**The share of Si replaced by Nb needed for a given density of SiC (wurtzite)**

The aim is a density of 6.685 g/cm³ for SiC (wurtzite), within 0.200 g/cm³, by changing the share of Si replaced by Nb. Each setting was calculated with PBE, using VASP. Keep in mind that we can only run the calculations at 0, 33.3, 50, 83.3 and 100 %, so the answer has to be one of those settings.

A first run at 33.3 % gives 4.466 g/cm³. This is below the target. With only one point it is not clear in which direction to move, so I tried 50 % next, which gives 5.059 g/cm³. Drawing a straight line through the last two results puts the target at roughly 96 %. The closest setting I could use is 100 %, and it gives 6.597 g/cm³. This is close enough to the target of 6.685 g/cm³, and the search ends after three runs.